### Finding the share of Ga replaced by Ge that gives GaP (zinc blende) a chosen lattice parameter a

At which share of Ga replaced by Ge does the lattice parameter a of GaP (zinc blende) reach 5.5485 Å, within 0.0020 Å? PET-OMat-S calculations in UPET 0.3.1 answer this. Runs are possible at 0, 6.25, 12.5 and 25 %, and at no other setting.

We start at 12.5 % and obtain 5.5169 Å. This falls short of the target, and one point cannot tell the direction. A second run at 25 % gives 5.5472 Å. That is close enough to the target 5.5485 Å, and the search ends. It takes two runs in total.